The aim is to find the biaxial strain in the (001) plane at which the density of BeTe (zinc blende) equals 5.063 g/cm³ to within 0.009 g/cm³. Calculations were performed with PET-OMAD-S in UPET. Within this data set, the setting takes the values 0, +0.75, +1.5 and +2.25 % only.

The first run, at 0 %, gives 5.126 g/cm³. The value obtained so far is too high, and stretching a crystal usually lowers its density. The search therefore moved to +0.75 %, where the result is 5.082 g/cm³. The value approached the target but did not reach it. The next run, at +1.5 %, yields 5.039 g/cm³. The results at the neighbouring settings +0.75 % and +1.5 % enclose the target of 5.063 g/cm³, and both miss it by more than the tolerance. The closest value, 5.082 g/cm³, belongs to +0.75 %. Linear interpolation places the target near +1.08 %.